The task is to find the biaxial strain in the (0001) plane that gives Mo2Te3Se (P3m1) a volume per atom of 23.95 Å³. The result may differ from the target by 0.05 Å³. Each run uses rev-vdW-DF2 in VASP 6.6.1. Runs can be carried out at -0.75, 0, +0.75 and +1.5 % and at no other settings.

At 0 %, the first run gives 24.05 Å³.
The current value is too high. From physics, stretching a crystal usually gives it more volume. The search therefore moves to -0.75 %. This run gives 23.78 Å³.
The search ends without a match. The target 23.95 Å³ falls between the results of the neighbouring settings -0.75 % and 0 %. Neither lies within the tolerance. The best of the two is 0 %, at 24.05 Å³. Interpolating linearly, the target would be reached near -0.28 %.